Using UPET with PET-OMat-S, the maximum zone-centre phonon frequency without LO shift is calculated for candidates from 9 crystals that contain zirconium, one at a time, until one reaches 160 cm⁻¹ within 20 cm⁻¹.

The candidates and their bulk modulus, as obtained in earlier calculations, are tabulated below.

| candidate | structure | bulk modulus (GPa) |
|---|---|---|
| ZrTa3Si4 | Pmmm | 154.7 |
| LuZrPt4 | F-43m | 184.6 |
| Zr2ZnInNi | Cmmm | 106.9 |
| DyZrHf2 | Pmm2 | 79.2 |
| Zr2HfAl3Ni3 | Amm2 | 132.4 |
| ZrTaNb4N6 | P3m1 | 262.6 |
| ZrTa4C5 | C2/m | 291.4 |
| Zr3C2N | P-31m | 221.2 |
| Zr2Hf2N3 | R3m | 193.9 |

For crystals that contain zirconium, previous results indicate that the maximum zone-centre phonon frequency without LO shift is mostly higher where the bulk modulus is higher, and the search makes use of this.

The search starts with ZrTa4C5, which gives 640 cm⁻¹. With the value above the target, a candidate with a lower bulk modulus is needed, and Zr2ZnInNi (106.9 GPa) gives 246 cm⁻¹. Since the result is above the target, DyZrHf2 is chosen next for its lower bulk modulus of 79.2 GPa. Its result is 149 cm⁻¹. With this the search is complete after three runs: this is the crystal required.